# Matching a target Young's modulus within crystals that contain cadmium

We search 10 crystals that contain cadmium for one with a Young's modulus of 30.22 GPa, within 3.00 GPa, and calculate the Young's modulus with MACE-MPA-0 in MACE for one candidate at a time.

Earlier calculations give the mean nearest-neighbour distance for each candidate, as the table lists.

| candidate | structure | mean nearest-neighbour distance (Å) |
|---|---|---|
| Zn6CdO7 | Imm2 | 2.02 |
| Mg3Cd5SeS7 | P3m1 | 2.53 |
| MgMnCd2S4 | Pm | 2.47 |
| Mn3CdSe4 | P3m1 | 2.60 |
| In2Cd3O6 | R3m | 2.19 |
| Cd2Ni3Sn2 | C2/m | 2.59 |
| Sr3Cd2O5 | Immm | 2.29 |
| Mg5Cd2Hg3TeSeS8 | Pm | 2.54 |
| Mg5Cd2O7 | R-3m | 2.17 |
| ScInCdSe4 | P222 | 2.62 |

Earlier results for crystals that contain cadmium show that those with a larger mean nearest-neighbour distance mostly have a lower Young's modulus, and this guides the choice. The search begins with Mn3CdSe4. Its Young's modulus is 36.32 GPa. We are above the target and move to a larger mean nearest-neighbour distance: ScInCdSe4, at 2.62 Å, yields 28.41 GPa. This crystal is the one the search looks for, so it ends here.